This search goes through 8 crystals of space group P-1 to find one with a minimum direct gap of 0.53 eV, within 0.10 eV. Candidates are calculated one by one with PBE, using VASP.

We already know the mean atomic mass of each candidate. These values are listed here.

```
candidate      mean atomic mass (u)
Sc8Al2GaInN12                    32
Na4SiO4                          20
Li2BiAsCl12                      45
SrAs2H4O8                        25
Li2BiAsF12                       33
CaGe2O5                          33
CaAs2H4O8                        21
MgAs2H4O8                        20
```

For crystals of space group P-1, earlier results give a useful rule: when the mean atomic mass is higher, the minimum direct gap is mostly smaller. The choice below follows this rule.

1. Starting with Sc8Al2GaInN12, we obtain 0.78 eV.
2. To lower the result, we choose a higher mean atomic mass. The candidate Li2BiAsF12 (33 u) gives 2.78 eV.
3. The result for Li2BiAsF12 moved away from the target, against the rule of thumb. So the mean atomic mass does not decide everything. The search continues. To lower the result, we choose a higher mean atomic mass. The candidate Li2BiAsCl12 (45 u) gives 0.54 eV.

No further crystals need to be checked, because this result is within the tolerance. This crystal is the one that was looked for.